## Locating the pressure at which Si4Ge4Sn3C3 (R3m) attains a target lattice parameter c

Using the unnamed code at the r2SCAN+rVV10 level, we search for the pressure at which Si4Ge4Sn3C3 (R3m) attains a lattice parameter c of 80.678 Å, to within 0.100 Å. The search is restricted to the discrete settings 0, 2, 4 and 6 GPa.

The search begins at 0 GPa, where the value is 81.642 Å. The result to date is too high. It is established that pressure usually shortens the lattice parameters, so the search continues with 4 GPa, for which a value of 79.992 Å is obtained. A linear estimate based on the last two runs places the target near 2.3 GPa. The closest setting available is 2 GPa, which yields 80.685 Å. The target is reproduced within the tolerance, and the search terminates at this point.

The runs described above are listed below in the order in which they were carried out.

```
pressure (GPa),c (Å)
0,81.642
4,79.992
2,80.685
```